The aim is to find which of 8 crystals of space group Pmmm that contain oxygen has a density of 4.6 g/cm³, within 0.1 g/cm³. The density is calculated with PET-OMat-S+D3(BJ) in UPET, one candidate at a time. For all candidates, the mean atomic mass is available in advance, as shown below.

```json
[
  {"candidate": "GeSn3O8", "mean atomic mass (u)": 46.40},
  {"candidate": "BaSrTiSnO6", "mean atomic mass (u)": 48.75},
  {"candidate": "SiGeSn2O8", "mean atomic mass (u)": 38.84},
  {"candidate": "ZrTi3O8", "mean atomic mass (u)": 30.23},
  {"candidate": "BaSrZrHfO6", "mean atomic mass (u)": 59.07},
  {"candidate": "ZrGe3O8", "mean atomic mass (u)": 36.43},
  {"candidate": "ZrSi3O8", "mean atomic mass (u)": 25.29},
  {"candidate": "Mg3ZnO4", "mean atomic mass (u)": 25.29}
]
```

Among crystals of space group Pmmm that contain oxygen, a higher mean atomic mass has mostly gone with a higher density in earlier results, and the search makes use of this. The search begins with GeSn3O8, and the calculation gives 6.6 g/cm³. Since the result is above the target, a crystal with a lower mean atomic mass is chosen next. This is ZrSi3O8, whose mean atomic mass is 25.29 u, and its result is 4.5 g/cm³. Since this result is within the tolerance of the target value, the search among the candidates is complete.